Screening crystals of space group I-4m2 by effective hole mass

Among 10 crystals of space group I-4m2, we want one with an effective hole mass of 0.273 mₑ, give or take 0.020 mₑ. The calculations use r2SCAN+D3(BJ) in VASP and treat one candidate per run. Earlier calculations have already provided the band gap of these candidates. They are listed here.

```
candidate,band gap (eV)
GaIn2As2P,0.59
Al8Sb4AsP3,0.96
AlGa4As4N,0.65
Ge2CO2,1.97
Al4GaSb2As3,1.04
AlIn2As2P,1.21
AlGa4SbAs4,0.89
Al8Sb4As3P,1.01
Al4GaAs3P2,1.79
RbCa2AsSe,0.66
```

The search is guided by a trend seen in earlier results for crystals of space group I-4m2. Those with a larger band gap mostly also have a larger effective hole mass. We start with AlIn2As2P, which gives 0.175 mₑ. Since the value is too low, we pick Al4GaAs3P2, whose band gap is larger at 1.79 eV. The calculation gives 0.283 mₑ. This is the crystal the search was looking for.